Aim: find the pressure at which Ir (fcc) has a volume per atom of 14.112 Å³, within 0.010 Å³. Calculations with r2SCAN in the unnamed code. Available settings for the runs: 0, 2.5, 5 and 7.5 GPa. No other values can be run.

Run 1, at 5 GPa, gives 14.018 Å³.

The value is too low. Pressure lowers the volume per atom, so the search moves to 0 GPa, which gives 14.199 Å³.

A linear estimate gives about 2.4 GPa. Run at 2.5 GPa, nearest possible: 14.107 Å³.

That meets the target 14.112 Å³ within tolerance. Search stopped after three runs.